Which of 11 crystals that contain hafnium has a c-axis phonon-limited resistivity at 300 K of 8.99 μΩ cm, within 1.00 μΩ cm? Candidates are calculated one after another with PBEsol, run in the unnamed code.

Earlier calculations give the following values of Fermi velocity for the candidates.

| candidate | mean Fermi velocity (×10⁵ m/s) |
|---|---|
| Hf2AlCu (P4/mmm) | 3.907 |
| HfTiN2 (P-6m2) | 5.128 |
| Hf2PC (R-3m) | 6.970 |
| HfNbN (P3m1) | 3.587 |
| HfTiN2 (R3m) | 4.761 |
| Hf2GaC (R-3m) | 6.103 |
| HfNbSi2 (R-3m) | 4.027 |
| Hf2CN (R-3m) | 9.038 |
| HfAlCoRh (P4mm) | 3.616 |
| HfS (NiAs type) | 5.058 |
| ZrHfB2 (P4/mmm) | 6.616 |

Among crystals that contain hafnium, a higher Fermi velocity has mostly gone with a lower c-axis phonon-limited resistivity at 300 K in earlier results. The choice is guided by this. HfNbN is calculated first. Its c-axis phonon-limited resistivity at 300 K comes out as 26.28 μΩ cm. To bring the result down, HfTiN2 (P-6m2) is calculated next, with a higher Fermi velocity of 5.128 ×10⁵ m/s. It gives 10.89 μΩ cm. Too high. Next comes ZrHfB2, whose Fermi velocity is higher (6.616 ×10⁵ m/s). Result: 9.60 μΩ cm. The crystal sought has been found.